## Which of the crystals that contain antimony reaches the wanted maximum zone-centre phonon frequency without LO shift

Among 12 crystals that contain antimony, one with a maximum zone-centre phonon frequency without LO shift of 206 cm⁻¹ (tolerance 7 cm⁻¹) is wanted. Candidates are calculated singly with MACE-MPA-0+D3(BJ) in MACE.

Previous calculations provide the bulk modulus of every candidate, as listed below.

```
candidate,bulk modulus (GPa)
In5SbAs2P2 (R3m),58.4
Al2Ga2InSb5 (R3m),53.4
In5SbAs2P2 (Imm2),58.4
Ga4SbAs2P (P3m1),69.5
SbAsTeSe2 (R3m),42.1
BiSbTeSe2 (R3m),37.1
TaAg3Sb2O9 (P-3m1),168.9
In6SbAs2P3 (Cm),61.6
Al3SbAs2 (Imm2),77.3
AlGa2In3Sb6 (Cm),49.0
BiSb5Se6 (P3m1),41.9
Al2InSbAs2 (Imm2),65.7
```

Among crystals that contain antimony, a higher bulk modulus has mostly gone with a higher maximum zone-centre phonon frequency without LO shift in earlier results. The search uses this to pick candidates. The first candidate is Ga4SbAs2P, with a maximum zone-centre phonon frequency without LO shift of 362 cm⁻¹. Too high. The next candidate, BiSbTeSe2, has a lower bulk modulus of 37.1 GPa and gives 189 cm⁻¹. A linear estimate from the last two results points to a bulk modulus near 40.3 GPa. The closest remaining candidate is BiSb5Se6, at 41.9 GPa, with a result of 193 cm⁻¹. Since the value is too low, we choose SbAsTeSe2, whose bulk modulus is higher at 42.1 GPa. The result is 217 cm⁻¹. The search was aimed at 206 cm⁻¹ and is now closed without a result. Going by the results and the rule used to pick candidates, the bulk modulus should lie between 41.9 GPa and 42.1 GPa. No untried candidate sits in that interval. The best approach came from SbAsTeSe2, with 217 cm⁻¹.